PBEsol calculations in GPAW are used to identify, among 10 crystals that contain tantalum, a crystal whose density of states near the Fermi level equals 0.561 states/eV per atom within 0.020 states/eV per atom. One candidate is calculated at a time. The mean nearest-neighbour distance of each candidate, as known from earlier calculations, is listed in the following table.

```
candidate    structure  mean nearest-neighbour distance (Å)
Ta2GeC            R-3m                                 2.32
TaGe         rock salt                                 2.60
TaNb2CN2          I4mm                                 2.16
TaNb3N4          P-6m2                                 2.19
TaAs          P6_3/mmc                                 2.53
ZrHfTa2NbC5       Imm2                                 2.24
Ta3Nb3Ga2         Pmm2                                 2.61
TaNbWSi6          Fmm2                                 2.64
Ta2VN3             P-6                                 2.05
TaAlC2            P3m1                                 2.04
```

The choice of candidates is guided by earlier results for crystals that contain tantalum, in which those with a larger mean nearest-neighbour distance mostly show a higher density of states near the Fermi level. A value of 0.188 states/eV per atom is obtained for Ta2VN3, the first candidate. A larger mean nearest-neighbour distance is sought next because the value is too low, and Ta2GeC, with a mean nearest-neighbour distance of 2.32 Å, gives 0.571 states/eV per atom. This crystal is therefore the one sought, and the search was ended after two runs.